Calculations with PBE in ABINIT are used to answer one question: at which pressure does Ru (hcp) reach a mean nearest-neighbour distance of 2.646 Å, within 0.001 Å? The choice is restricted. Runs are possible at 0, 2.5, 5 and 10 GPa, and not at values in between.

At 10 GPa, the starting point, the value comes out as 2.634 Å.

Here the result is too low. Since pressure usually brings the atoms closer together, we can tell where to look rather than guess. The next run uses 2.5 GPa, and it yields 2.653 Å.

From the last two points, a straight line predicts the target at roughly 5.3 GPa. At 5 GPa, the nearest available setting, we get 2.646 Å.

That is close enough to 2.646 Å, and we can stop here.